### Dependence of the mean nearest-neighbour distance of CdTe (P3_121) on biaxial strain in the (10-10) plane

The aim was to find the biaxial strain in the (10-10) plane for which the mean nearest-neighbour distance of CdTe (P3_121) equals 2.8450 Å within 0.0030 Å. All runs used PBE in GPAW 26.7.0. Calculations are available only at the following settings: -3, -1.5, 0, +1.5 and +3 %.

At -1.5 %, the calculation gives 2.8624 Å.

Because stretching a crystal usually moves its atoms apart, a value that is too high indicates on which side the target lies. The next run was therefore made at -3 % and yielded 2.8437 Å. The result is within the tolerance, so no further runs were required.